**Search over biaxial strain in the (0001) plane for a set mean nearest-neighbour distance in Ru (hcp)**

At what biaxial strain in the (0001) plane does the mean nearest-neighbour distance of Ru (hcp) reach 2.6619 Å, within 0.0020 Å? Calculations with CHGNet 0.3.0 in the chgnet package answer this. The settings that can be computed are -1.6, -0.8, 0, +0.8 and +1.6 %.

Starting at 0 % gives a value of 2.6695 Å. This is too high. One run does not show which way to go, so a second run is made at -1.6 %. It gives 2.6913 Å. The last two points, joined by a straight line, meet the target at about +0.56 %. The closest setting on offer is +0.8 %. There the value is 2.6620 Å. The search ends here, after three runs. The result is within the tolerance.